# Finding among films that contain calcium a crystal with a target surface energy

The exercise asked which of 9 films that contain calcium had a surface energy of 0.8 J/m², within 0.1 J/m². The surface energy was calculated with PET-OMat-S in UPET, one candidate at a time. Each candidate's mean nearest-neighbour distance had been calculated earlier. The values were as follows.

```
candidate         crystal structure    film  mean nearest-neighbour distance (Å)
Ca2Sb(100)                   I4/mmm   7.1 Å                                3.199
CaAl2SiPb(11-20)               P3m1   8.7 Å                                2.666
Ca2Ge(010)                     Pnma   4.8 Å                                2.932
CaZn2Sb2(11-20)               P-3m1   8.8 Å                                2.785
CaSi(001)                      Cmcm   3.9 Å                                2.668
CaCdPb(10-10)                 P-62m  20.0 Å                                3.127
CaMn2P2(11-20)                P-3m1   3.7 Å                                2.390
CaC2(010)                      C2/c   6.1 Å                                1.670
Ca2Bi(001)                   I4/mmm   8.5 Å                                3.434
```

For films that contain calcium, earlier results indicated that a larger mean nearest-neighbour distance mostly went with a lower surface energy. We used this to choose among the candidates.

The first candidate was CaAl2SiPb(11-20), whose surface energy came out as 0.5 J/m².

The value lay below the target, so the search moved to a smaller mean nearest-neighbour distance. For CaC2(010), with 1.670 Å, the calculation gave 0.9 J/m².

This crystal fell within the tolerance, so the search was complete after two runs.